Adjustment of the density of Ga2In2TeSe3 (P3m1) by biaxial strain in the (0001) plane

At which biaxial strain in the (0001) plane does the density of Ga2In2TeSe3 (P3m1) come to 5.527 g/cm³, to within 0.020 g/cm³? Calculations with PET-OMat-S+D3(BJ) in UPET are used to answer this. Calculations are available only at the following settings: -4.5, -3, -1.5 and 0 %.

The search begins at 0 %, where the result is 5.406 g/cm³. So far the result is too low. It is known that stretching a crystal usually lowers its density. The search therefore moves to -1.5 %, which yields 5.514 g/cm³. With this result inside the tolerance, the search is complete after two runs.